For SrHCl (P4/nmm), the share of Cl replaced by Br is varied until the density comes within 0.1 g/cm³ of 4.3 g/cm³, with each setting calculated in VASP 6.6.1 at the PBEsol level. Runs are possible at the following settings only: 0, 25, 50, 75 and 100 %.

The search is started at 0 %, where 3.6 g/cm³ is found. The first run was made at the extreme setting of the range, and the value obtained there was too low. Only settings on one side remain, so 25 % is run next. It gives 3.9 g/cm³. The last two runs are joined by a straight line, which meets the target at roughly 58 %. A run at 50 %, the nearest available setting, yields 4.1 g/cm³. From a linear estimate based on the last two results, the target is expected near 75 %. The closest setting that can be used is 75 %, where 4.3 g/cm³ is obtained. The target is thereby met within the tolerance, so no further runs are made.